The question here is which thickness of a film with (110) faces sets the ionisation energy of Rb2ICl (P4/mmm) to 4.752 eV, within 0.007 eV, and we answer it with revPBE+D3(BJ) calculations in SIESTA. Only the settings 5.8, 8.8, 11.7 and 14.6 Å are open to calculation.

Our first run uses 5.8 Å and returns 4.829 eV.

A first result above the target at the outermost setting leaves only one direction open. The search therefore turns to 8.8 Å and finds 4.749 eV.

This is close enough to the target of 4.752 eV, which ends the search after two runs.